Target: a band gap of 5.29 eV, give or take 0.20 eV. Candidates: 10 crystals of space group Pna2_1. Method: HSE06@PBE in GPAW, one crystal per run. The crystal structures were relaxed beforehand with PBE, a different method from the one used here.

The mean atomic mass of every candidate is already known:

| candidate | mean atomic mass (u) |
|---|---|
| CdP2 | 58.1 |
| GaInO3 | 46.5 |
| CdAs2 | 87.4 |
| LiP5 | 27.0 |
| GeO2 | 34.9 |
| CdSb2 | 118.6 |
| MgSiP2 | 28.6 |
| RbAlO2 | 36.1 |
| SiO2 | 20.0 |
| InAlN2 | 42.5 |

Among crystals of space group Pna2_1, a higher mean atomic mass has mostly gone with a smaller band gap in earlier results, so the search uses that.

1. GaInO3 first. Its band gap is 2.89 eV.
2. Too low. So next a crystal with a lower mean atomic mass: SiO2, whose mean atomic mass is 20.0 u. It gives 7.44 eV.
3. Join the last two results with a straight line and the target falls at a mean atomic mass near 32.5 u. We take GeO2, with 34.9 u, and get 5.30 eV.

So this is the crystal we were looking for.